At which share of Na replaced by Li does the mean nearest-neighbour distance of NaBiS2 (R-3m) reach 2.8772 Å, within 0.0060 Å? We answer this with PBE calculations in GPAW 26.7.0. Only the settings 0, 33.3, 66.7 and 100 % are available for runs.

The first run, at 33.3 %, gives 2.8380 Å. This is below the target, but one point does not give a direction. A second run at 66.7 % gives 2.7732 Å.

A straight line through the last two runs reaches the target at about 13 %. The nearest available setting is 0 %, which gives 2.8774 Å. The result is within the tolerance, so no more runs are needed. The search took three runs.